### Co5Pd2 (C2/m): finding the biaxial strain in the (100) plane that gives a target mean nearest-neighbour distance

To find the biaxial strain in the (100) plane at which Co5Pd2 (C2/m) has a mean nearest-neighbour distance of 2.526 Å, within 0.002 Å, a series of EAM calculations was run in LAMMPS. Only the settings -1.5, 0, +1.5 and +3 % were available for the runs.

A first calculation at 0 % returns 2.512 Å.

At this point the result is too low. It is known that stretching a crystal usually moves its atoms apart. This points the search toward +1.5 %, where the value is 2.527 Å.

This is within the tolerance of the target, so the search ends here.